### How the formation energy of AgGaS2 (I-42d) responds to share of S replaced by Se

We seek the share of S replaced by Se for which the formation energy of AgGaS2 (I-42d) equals -0.4630 eV/atom within 0.0060 eV/atom. The calculations are done with PBEsol using VASP 6.6.1. The set of possible settings was limited to 0, 25, 50, 75 and 100 %.

We begin at 75 %. The result is -0.4375 eV/atom. The result is above the target. With only one point, the direction is unknown. A run at 25 % gives -0.4923 eV/atom. By a linear estimate, the target lies at roughly 52 %. The run is made at 50 %, the nearest available setting. It returns -0.4628 eV/atom. This value meets the target of -0.4630 eV/atom within the tolerance. The search is complete.

The table below lists all runs described above, in the order in which they were made.

| share replaced (%) | formation energy (eV/atom) |
|---|---|
| 75 | -0.4375 |
| 25 | -0.4923 |
| 50 | -0.4628 |